Among 12 films with (100) faces that contain ruthenium, a crystal with a surface energy of 2.332 J/m² is sought, within a tolerance of 0.080 J/m². Each candidate is calculated in turn, with PBEsol in Quantum ESPRESSO. The candidates and their mean nearest-neighbour distance, as obtained in earlier calculations, are as follows.

| candidate | crystal structure | film | mean nearest-neighbour distance (Å) |
|---|---|---|---|
| NiRuGe2(100) | Pmn2_1 | 9.4 Å | 2.368 |
| SrRuO3(100) | Pnma | 8.2 Å | 2.027 |
| CoRuSiGe(100) | P2_1 | 4.6 Å | 2.368 |
| Rh5Ru(100) | C2/m | 5.7 Å | 2.602 |
| NiRuSi2(100) | P2_1 | 13.7 Å | 2.342 |
| CoRu3(100) | Imm2 | 4.0 Å | 2.411 |
| GaRu3(100) | I4/mmm | 3.7 Å | 2.491 |
| NbRuO4(100) | Cmmm | 6.5 Å | 1.914 |
| Al6CuRu2(100) | C2/m | 12.5 Å | 2.563 |
| Ni3Ru(100) | Pmmn | 8.2 Å | 2.458 |
| RhRu(100) | C2 | 9.1 Å | 2.564 |
| Nb2RuWN3(100) | Imm2 | 4.2 Å | 2.049 |

The choice is guided by a trend seen in earlier results for films with (100) faces that contain ruthenium: where the mean nearest-neighbour distance is larger, the surface energy is mostly higher as well.

The search began with CoRuSiGe(100). Its surface energy came out as 1.879 J/m². The value lies below the target. The next calculation was for GaRu3(100), which has a larger mean nearest-neighbour distance (2.491 Å), and the result was 2.418 J/m². A linear estimate from the last two results placed the target at a mean nearest-neighbour distance of about 2.471 Å. The nearest candidate left was Ni3Ru(100) (2.458 Å), which gave 2.347 J/m². The result matches the target of 2.332 J/m², so this is the crystal that was looked for. The search took three runs.